**Finding a target band gap among crystals of space group P6_3/mmc that contain oxygen**

The task here is to find, among 13 crystals of space group P6_3/mmc that contain oxygen, a crystal whose band gap is 4.07 eV within 0.10 eV. Each candidate is calculated in turn with HSE06@PBE in GPAW. The atomic positions and cell shapes had already been relaxed with PBE before the present calculations. As a guide, the following table lists the known mean atomic mass of each candidate.

| candidate | mean atomic mass (u) |
|---|---|
| MgO | 20.15 |
| GeO2 | 34.88 |
| Ca3BAsO3 | 31.75 |
| Cs2O | 93.94 |
| GaInCd2O5 | 54.37 |
| LiO | 11.47 |
| LiAlO2 | 16.48 |
| Na2CO3 | 17.66 |
| Zn2In2O5 | 48.93 |
| Sr3BAsO3 | 49.57 |
| NaGaO2 | 31.18 |
| NaBiO2 | 65.99 |
| YAlO3 | 32.78 |

For crystals of space group P6_3/mmc that contain oxygen, earlier results indicate that the band gap is mostly smaller where the mean atomic mass is higher. The choice of candidates follows this trend.

The first candidate is YAlO3. Its band gap is 5.25 eV. To bring the value down, the next candidate is Sr3BAsO3, with a higher mean atomic mass, namely 49.57 u. Its result is 2.65 eV. A straight line through the last two results puts the target at a mean atomic mass of about 40.40 u. Of the candidates left, GeO2 comes nearest, at 34.88 u, and it gives 4.11 eV. This value lies within the tolerance of the target, so this crystal is the one we were looking for.